Among 11 crystals of space group Pm, the aim was to find one with a formation energy of -0.992 eV/atom within 0.040 eV/atom. The formation energy was calculated for one candidate at a time with r2SCAN+D3(BJ) in GPAW.

Known values of the mean atomic mass for all candidates were as follows.

| candidate | mean atomic mass (u) |
|---|---|
| Mg2CdSn5O8 | 55 |
| TaW3Te5Se3 | 134 |
| Ga4Te3Se | 93 |
| VWMo2Se8 | 88 |
| W2Mo2Te5S3 | 108 |
| CuSn5O6 | 63 |
| Ga4TeSe3 | 80 |
| InSb3Te6 | 125 |
| W4As4I3Br | 125 |
| WMo3Se2S6 | 68 |
| VMo3Se2S6 | 57 |

Earlier results for crystals of space group Pm had shown a tendency for those with a higher mean atomic mass to have a higher formation energy as well, and the search made use of this.

A first calculation for Mg2CdSn5O8 yielded a formation energy of -1.634 eV/atom. The value was below the target. A crystal with a higher mean atomic mass, Ga4Te3Se at 93 u, was calculated next and yielded -0.477 eV/atom. Fitting a straight line to the last two points gave a mean atomic mass of roughly 76 u for the target. The candidate nearest to this, Ga4TeSe3 (80 u), gave -0.607 eV/atom. Since the value exceeded the target, the next candidate had a lower mean atomic mass. This was VMo3Se2S6 (57 u), which gave -0.989 eV/atom. This matched the target of -0.992 eV/atom within the tolerance, so this crystal was the one being looked for.